### Memo: which of the gallium-doped crystals meets the wanted substitution energy

This memo covers a search through 11 gallium-doped crystals for a substitution energy of 2.4 eV, with a tolerance of 0.1 eV. I run PBEsol calculations in VASP 6.6.1 on one candidate at a time. For each candidate, the distance to the site's neighbours is known from earlier calculations:

<table>
<tr><th>candidate</th><th>crystal structure</th><th>defect</th><th>mean distance to neighbours (Å)</th></tr>
<tr><td>ScAlN2</td><td>P-3m1</td><td>Ga-doped, cell of 48 atoms</td><td>2.125</td></tr>
<tr><td>CoNi3Si8</td><td>Pmmm</td><td>Ga-doped, cell of 24 atoms</td><td>2.382</td></tr>
<tr><td>MnPt3</td><td>Cu3Au type</td><td>Ga-doped, cell of 32 atoms</td><td>2.748</td></tr>
<tr><td>Al2CoNi3</td><td>P4mm</td><td>Ga-doped, cell of 24 atoms</td><td>2.432</td></tr>
<tr><td>Al4CuIr</td><td>I422</td><td>Ga-doped, cell of 24 atoms</td><td>2.958</td></tr>
<tr><td>TiTaAl4</td><td>Amm2</td><td>Ga-doped, cell of 36 atoms</td><td>2.797</td></tr>
<tr><td>ScAlO3</td><td>R32</td><td>Ga-doped, cell of 40 atoms</td><td>2.021</td></tr>
<tr><td>Si13Ge3</td><td>Cm</td><td>Ga-doped, cell of 32 atoms</td><td>2.400</td></tr>
<tr><td>MgZnCd2S4</td><td>P3m1</td><td>Ga-doped, cell of 32 atoms</td><td>2.466</td></tr>
<tr><td>Si5PbC6</td><td>Cm</td><td>Ga-doped, cell of 24 atoms</td><td>2.032</td></tr>
<tr><td>AuPd</td><td>R-3m</td><td>Ga-doped, cell of 32 atoms</td><td>2.773</td></tr>
</table>

Earlier results for gallium-doped crystals show that those with a larger distance to the site's neighbours mostly have a lower substitution energy. This relation guides the choice among the candidates.

For Ga-doped MgZnCd2S4, the first candidate, I get 1.1 eV. Below the target, so next comes Ga-doped ScAlN2, whose distance to the site's neighbours is smaller at 2.125 Å. It gives 2.3 eV. That matches the target of 2.4 eV, and the search ends after two runs.